Solution: tuning the uniaxial stress of SiGe2Sn (P3m1) through the strain along [11-20] under uniaxial stress

Question: for which strain along [11-20] under uniaxial stress is the uniaxial stress of SiGe2Sn (P3m1) equal to 1.250 GPa, within 0.200 GPa? I settle it with calculations at the PBE level in the unnamed code. Runs are only possible at -2.4, -1.2, +1.2 and +2.4 %.

Starting at +2.4 %, I get 2.184 GPa. The result is too high. I know that more stretching needs more tensile stress, so the next setting is -1.2 %. It gives -1.181 GPa. I draw a straight line through the last two results. It meets the target near +1.4 %, so I run at +1.2 %, the closest setting, and get 1.163 GPa. The result lies within the tolerance, and I end the search.